The task in this entry is to find the biaxial strain in the (11-20) plane at which the density of ScAl2InO6 (R3) comes to 5.04 g/cm³, with a tolerance of 0.01 g/cm³. I use RPBE in SIESTA. I can only run calculations at the following settings: -2, -1, 0, +1 and +2 %.

Beginning with 0 %, I get 4.91 g/cm³.
I next try -1 %, because the current value is too low and stretching a crystal usually lowers its density. The run gives 4.97 g/cm³.
A linear estimate from the last two runs puts the target near -2.2 %. I run at -2 %, the closest available setting, and get 5.04 g/cm³.
With this value inside the tolerance, the search is complete after three runs.